Setting the volume per atom of Si3GeSnC3 (P3m1) by variation of biaxial strain in the (11-20) plane

The aim is to find the biaxial strain in the (11-20) plane that brings the volume per atom of Si3GeSnC3 (P3m1) to 14.4 Å³, within a tolerance of 0.1 Å³. The calculations are carried out with GFN1-xTB in tblite. The accessible settings are limited to -1.2, 0, +1.2 and +2.4 %, and the answer is therefore confined to these values.

A first calculation was made at 0 %. It gave 14.0 Å³. Given that stretching a crystal usually gives it more volume, a value that is too low indicates on which side the next setting should lie. Accordingly, +1.2 % was chosen and gave 14.2 Å³. The last two results, joined by a straight line, indicate roughly +2.4 %. At +2.4 %, the closest setting, the result was 14.5 Å³. The result agrees with the target of 14.4 Å³ within the tolerance, so no further runs are needed. The search took three runs.

A complete record of the runs, arranged in the order in which they were performed, is given below.

| strain (%) | volume per atom (Å³) |
|---|---|
| 0 | 14.0 |
| 1.2 | 14.2 |
| 2.4 | 14.5 |